### A target density among crystals of space group P4/mmm

This search covers 11 crystals of space group P4/mmm. The target is a density of 9.017 g/cm³, within 0.300 g/cm³. PET-OMat-S calculations in UPET are run for one candidate at a time.

Each candidate's mean atomic mass is already known. The table below shows these values.

| candidate | mean atomic mass (u) |
|---|---|
| Fe2Co5Ni2Si | 55 |
| Ca3FeCu2O6 | 33 |
| KLaSn2S6 | 61 |
| NbAl2Ni4Mo | 60 |
| Hf2CN | 96 |
| Cd7Sn | 113 |
| AlGa4Co5 | 60 |
| Ba2TaSnO6 | 67 |
| InNi2Sb | 88 |
| La2ZnPt | 135 |
| Ta2CuRu | 132 |

Within crystals of space group P4/mmm, the mean atomic masses and densities from earlier results mostly rise together. A higher mean atomic mass thus points to a higher density. This guides which candidate is tried next.

Candidate one is Fe2Co5Ni2Si. Its calculated density is 8.339 g/cm³.

Too low, so we move to a higher mean atomic mass. The candidate is NbAl2Ni4Mo, at 60 u. The calculation yields 7.538 g/cm³.

Against the trend, NbAl2Ni4Mo gives a result further from the target. The search goes on, with mean atomic mass as a guide but not a rule. Since the result is below the target, I picked InNi2Sb, with a higher mean atomic mass of 88 u, and got 9.008 g/cm³.

This crystal meets the requirement. The search ends after three runs.